It is asked at which strain along [100] under uniaxial stress the maximum zone-centre phonon frequency without LO shift of Al2AsN (P4/mmm) reaches 473.4 cm⁻¹, within 1.0 cm⁻¹. The question is answered by calculations with r2SCAN in VASP 6.6.1. The settings open to calculation are restricted to -4.5, -3, -1.5 and 0 %.

At 0 %, the first run yields 498.9 cm⁻¹. A value that is too high was obtained in the first run, which used the end point of the range of settings. The remaining settings all lie on one side of it, and −1.5 % is taken next. It gives 490.5 cm⁻¹. A straight line drawn through the last two points meets the target at about −4.6 %. The next run is carried out at the nearest available setting, −4.5 %, with the result 472.8 cm⁻¹. Since this falls within the tolerance, the search is complete, three runs having been made.